The exercise asked which of 10 crystals of two elements had a density of 6.923 g/cm³, within 0.500 g/cm³. The density was calculated with PET-OMat-S in UPET 0.3.1, one candidate at a time. The mean atomic mass of each candidate was already known and was listed in the table below.

| candidate | structure | mean atomic mass (u) |
|---|---|---|
| ZnTe | NiAs type | 96.49 |
| NbMn2 | P6_3/mmc | 67.59 |
| Si4C | R3m | 24.87 |
| VH | rock salt | 25.98 |
| PtRu7 | Fmm2 | 112.82 |
| NiW3 | Cu3Au type | 152.55 |
| YNb | CsCl type | 90.91 |
| NiPt | CsCl type | 126.89 |
| Ca2Sn | antifluorite | 66.29 |
| SnC | zinc blende | 65.36 |

Among crystals of two elements, earlier results showed that the density was mostly higher where the mean atomic mass was higher. The search followed this trend.

For the first candidate, Si4C, the calculation gave 2.572 g/cm³. The value lay below the target, so the search moved to a higher mean atomic mass. For SnC, with 65.36 u, the calculation gave 6.615 g/cm³. The value was close enough to 6.923 g/cm³, and the search stopped with this crystal.